**Finding the pressure that gives H3C8NOF2 (P2_1/c) a chosen lattice parameter a**

At which pressure does the lattice parameter a of H3C8NOF2 (P2_1/c) reach 12.657 Å, within 0.007 Å? Calculations with rVV10 in VASP 6.6.1 answer this. Calculations are available only at 0, 2, 4 and 6 GPa.

A first run at 0 GPa yields 12.751 Å. The value so far is too high. Since pressure usually shortens the lattice parameters, the next setting is 4 GPa, which gives 12.653 Å.

This is within the tolerance, so the search ends after two runs. Between the runs, exactly 12.657 Å corresponds to about 3.84 GPa.